Which of 12 crystals that contain scandium has a density of states at the Fermi level of 0.431 states/eV per atom, to within 0.020 states/eV per atom? To answer this, the density of states at the Fermi level is calculated with PBE in VASP 6.6.1 for one candidate at a time. The table below gives the mean atomic mass of every candidate, which is known in advance.

| candidate | mean atomic mass (u) |
|---|---|
| ScSb (rock salt) | 83.36 |
| ScP (rock salt) | 37.97 |
| ScAs (rock salt) | 59.94 |
| La3ScAg4 (Im-3m) | 111.65 |
| ScGaGeSe4 (I-4m2) | 71.88 |
| Sc2TiAlO6 (P4/mmm) | 26.08 |
| ScCd3Ag4 (Im-3m) | 101.71 |
| Sc3B2N5 (C2/m) | 22.65 |
| ScMn2Sb2 (P-3m1) | 79.67 |
| ScNbC2 (R-3m) | 40.47 |
| La2ScTiO6 (I4/m) | 46.66 |
| Lu3ScAg4 (Im-3m) | 125.17 |

Previous results for crystals that contain scandium indicate that the density of states at the Fermi level is mostly higher where the mean atomic mass is higher. This relation informs the selection.

The first calculation, for ScAs, gives a density of states at the Fermi level of 0.132 states/eV per atom. This result is too low, so a crystal with a higher mean atomic mass is taken next: ScCd3Ag4, with a mean atomic mass of 101.71 u. It gives 0.516 states/eV per atom. The last two results, joined by a straight line, point to a mean atomic mass of about 92.46 u. This is best matched among the remaining candidates by ScSb (83.36 u), for which the value is 0.174 states/eV per atom. The search concluded without a result after three runs. Taken together with the guiding criterion, the computed values indicate a mean atomic mass between 83.36 u and 101.71 u for the sought crystal, but no untried candidate lies within that range. Of the crystals studied, ScCd3Ag4 came nearest, with 0.516 states/eV per atom.